The question was which of these 12 crystals of space group Imm2 has a minimum direct gap of 1.08 eV, give or take 0.20 eV. I ran the candidates one by one with GLLB-SC in GPAW 26.7.0. Before these runs, the structures were relaxed with a different method, r2SCAN.

The table lists the mean atomic mass of each candidate. These values were known beforehand.

```
candidate     mean atomic mass (u)
YAlInN3                         45
AlGa2As3                        65
Zr2Pb4Sb2O13                    70
HfWSi2O8                        46
Cd2HgSeS2                       95
ZnCd2Te2Se                     104
SrSi6N8                         25
B3Sb2As                         58
P3N5                            20
ZnCd4Te5                       115
Zn3SeS2                         57
AlGa2N3                         35
```

I chose by mean atomic mass. In earlier results for crystals of space group Imm2, crystals with a higher mean atomic mass mostly have a smaller minimum direct gap.

The first run was for Zn3SeS2. It gave a minimum direct gap of 3.02 eV. That is too high, so I picked a crystal with a higher mean atomic mass: Cd2HgSeS2, at 95 u. It gave 1.03 eV. This one fits, so I stopped here.